Finding the number of layers that gives WTe2 (P6_3/mmc) a chosen minimum direct gap

We seek the number of layers at which WTe2 (P6_3/mmc) has a minimum direct gap of 1.099 eV, to within 0.005 eV, and determine it with PBE+rVV10L calculations in VASP. All crystal structures were first relaxed with a different method, namely rev-vdW-DF2, and then used in these calculations. Only a discrete set of settings can be examined here, namely 1, 2, 3 and 4 layers.

At 2 layers, the starting point, the result is 1.045 eV.

Too low, then. To learn which way the value moves, a second run is made at 1 layer, yielding 1.101 eV. That is within the tolerance, and the search stops here.